Question: which biaxial strain in the (001) plane brings the band gap of AlGaO3 (Cm) to 3.124 eV, within 0.020 eV? We use PBE+D3(BJ) calculations in CP2K to find out. Before these calculations, the structures were relaxed with a different method, PBEsol. Pick the setting from this list: -1, 0, +1 and +2 %. Other values cannot be run.

Run 1 is at 0 %. We get 3.223 eV.

Too high. With only one run, the direction is unknown. So we try +1 % next and get 3.122 eV.

This is within the tolerance, so the search ends.

Between the runs, interpolation gives exactly 3.124 eV at about +0.98 %.